We wish to determine the biaxial strain in the (10-10) plane for which AlInS3 (P6_3/mmc) has an in-plane stress of -2.525 GPa, allowing a tolerance of 0.200 GPa. Each trial is a calculation with PBEsol, carried out in Quantum ESPRESSO. Only the settings -2, -1, +1 and +2 % may be used for runs. Intermediate values are not accessible.

The first run, at +2 %, gives 2.282 GPa. As the value found so far is too high and more stretching needs more tensile stress, the search continues with -1 %. The result at this setting is -1.204 GPa. A linear estimate from the last two results places the target near -2.1 %. We therefore run at -2 %, the nearest setting available, and obtain -2.444 GPa. The result therefore meets the target within the tolerance. In total, three runs were needed.

The table that follows records each of the preceding runs, listed in the order in which they were carried out.

```
strain (%)  in-plane stress (GPa)
2                           2.282
-1                         -1.204
-2                         -2.444
```